# TiMoN2 (P-6m2): matching a target volume per atom by varying the biaxial strain in the (0001) plane

The question was at which biaxial strain in the (0001) plane the volume per atom of TiMoN2 (P-6m2) reached 9.74 Å³, within 0.01 Å³. We answered it with PET-MAD-S 1.6 calculations in UPET. We could run the calculations at -1.5, -1, -0.5 and 0 % and at no other settings.

First we tried 0 %. That gave 9.82 Å³. The current value was too high. The next step followed from the fact that stretching a crystal usually gives it more volume. We chose -0.5 %. It gave 9.79 Å³. A straight line through the last two runs reached the target at about -1.33 %. The nearest available setting was -1.5 %. It gave 9.73 Å³. This lay within the tolerance of the target, so we stopped.